## Pressure needed for a target density in LaAlO3 (Imma)

Target: density of LaAlO3 (Imma) at 6.37 g/cm³ ± 0.01 g/cm³. Variable: pressure. Method SevenNet-0, program SevenNet 0.13.0. Runs are available only at 0, 2, 4 and 8 GPa.

Run 1, at 4 GPa: 6.52 g/cm³. Because pressure raises the density, a value that is too high calls for a step toward 0 GPa. Run at 0 GPa: 6.37 g/cm³. This is within the tolerance around the target of 6.37 g/cm³, so the search ends here after two runs.